Calculations with PBEsol, performed in GPAW, are used to determine the biaxial strain in its plane at which the mean nearest-neighbour distance of In6Se5S (single layer) equals 2.577 Å to within 0.002 Å. Calculations are available only at the following settings: -2.4, -1.2, 0, +1.2 and +2.4 %.

The initial setting is 0 %. This gives 2.597 Å. The result up to this point is too high. Given that stretching a crystal usually moves its atoms apart, the setting -2.4 % is examined next. It gives 2.576 Å.

The result lies within the tolerance, so the search is concluded. An interpolation between runs places the exact value of 2.577 Å at approximately -2.29 %.